# Finding the biaxial strain in the (001) plane for a set volume per atom in Hf2N2O (C2/m)

The task is to find the biaxial strain in the (001) plane that brings the volume per atom of Hf2N2O (C2/m) to 12.06 Å³, within 0.03 Å³. Each run uses PET-OMat-S+D3(BJ) in UPET. Only the settings -2, -1, 0, +1 and +2 % are available for this search.

At -1 %, the first calculation gives 11.58 Å³.

The current value is too low. It is known that stretching a crystal usually gives it more volume. This points the search to 0 %, and the run there gives 11.73 Å³.

By a linear estimate from the last two runs, the target lies at about +2.2 %. At the nearest setting, +2 %, the result is 12.04 Å³.

With this result inside the tolerance, the search concludes after three runs.

The table below lists every run described above, in the order of execution.

| strain (%) | volume per atom (Å³) |
|---|---|
| -1 | 11.58 |
| 0 | 11.73 |
| 2 | 12.04 |